Finding the pressure that gives NiH2O2 (P-3m1) a target band gap

Which pressure gives NiH2O2 (P-3m1) a band gap of 3.38 eV, to within 0.01 eV? Runs with LDA+U in GPAW 26.7.0 settle the question. Only the settings 0, 0.5, 1 and 2 GPa are available for runs.

Run one uses 0.5 GPa and returns 3.40 eV. Too high, and with only one point you cannot tell the direction. The next run, at 2 GPa, gives 3.48 eV.

Drawing a straight line through the last two results puts the target near 0.12 GPa. The run at 0 GPa, the nearest setting, gives 3.38 eV. That meets the target within the tolerance. The search ends here, after three runs.